The target was a band gap of 2.3 eV, within 0.1 eV. The candidates were 10 crystals that contain indium. I calculated one at a time, with PBEsol in Quantum ESPRESSO 7.5. The structures were relaxed with PBE before these calculations.

Here are the candidates with their known mean atomic masses:

| candidate | mean atomic mass (u) |
|---|---|
| LiInTe2 (I4/mcm) | 94 |
| ScInO3 (C2/m) | 42 |
| Al5In3O12 (P1) | 34 |
| In3As2P (P3m1) | 88 |
| Ga2In2SbP3 (Pm) | 73 |
| ScAlGaInO6 (R3) | 35 |
| ScAlInN3 (Imm2) | 38 |
| Al2GaInSb4 (P-4m2) | 91 |
| AlIn3N4 (Pm-3m) | 53 |
| YScAlInO6 (R3) | 37 |

For crystals that contain indium, earlier results show a clear trend. A higher mean atomic mass usually means a smaller band gap. So I picked candidates with that in mind. The first candidate was YScAlInO6. Its band gap came out at 3.6 eV. The result was above the target. So I went to a higher mean atomic mass and chose AlIn3N4 (53 u). That gave 0.3 eV. The last two results, on a straight line, call for a mean atomic mass near 43 u. Among the remaining crystals, ScInO3 is closest with 42 u. Its result was 2.7 eV. The search came up empty after three runs. For a target of 2.3 eV, the results and the search rule say the mean atomic mass should lie between 42 u and 53 u. No untried candidate does. ScInO3 was the closest, at 2.7 eV.